Among 15 crystals of three elements, we look for one with a maximum zone-centre phonon frequency without LO shift of 145 cm⁻¹ within 30 cm⁻¹. The maximum zone-centre phonon frequency without LO shift is calculated for one candidate at a time with PBEsol in GPAW 26.7.0.

The table below gives the volume per atom of each candidate. All values come from earlier calculations.

\begin{tabular}{lrr}
\hline
candidate & structure & volume per atom (Å³) \\
\hline
ScInN2 & R-3m & 11.81 \\
KLaS2 & R-3m & 28.13 \\
ZrTiN2 & P4/mmm & 10.67 \\
LiAuTe & P6\_3/mmc & 22.78 \\
MnCdS2 & P-3m1 & 18.29 \\
TiGeO4 & Cmmm & 9.97 \\
In5SbAs4 & Imm2 & 29.22 \\
In6SbAs5 & Cm & 29.04 \\
KNaI2 & R-3m & 37.52 \\
Ge3SeS2 & I4/mmm & 19.81 \\
Tl4SnS4 & P-43m & 28.33 \\
Li2InAg & Heusler & 16.42 \\
GeSnTe2 & R-3m & 28.18 \\
TaNbP4 & Cm & 15.61 \\
AlCuO2 & P6\_3/mmc & 10.02 \\
\hline
\end{tabular}

The choice of candidates is guided by earlier results for crystals of three elements. In these, the maximum zone-centre phonon frequency without LO shift is mostly lower when the volume per atom is larger.

1. The search starts with Li2InAg, which gives 371 cm⁻¹.
2. Too high a result calls for a larger volume per atom. The candidate LiAuTe, at 22.78 Å³, gives 202 cm⁻¹.
3. Drawing a straight line through the last two results gives a volume per atom near 24.93 Å³. KLaS2, with a volume per atom of 28.13 Å³, is the nearest candidate left and yields 239 cm⁻¹.
4. The value for KLaS2 went the wrong way. This shows that the volume per atom is not the only factor. Since the value is too high, In5SbAs4 is taken next for its larger volume per atom of 29.22 Å³. The result is 220 cm⁻¹.
5. Since the value is too high, KNaI2 is taken next for its larger volume per atom of 37.52 Å³. The result is 151 cm⁻¹.

The crystal therefore meets the target. No further candidates were examined.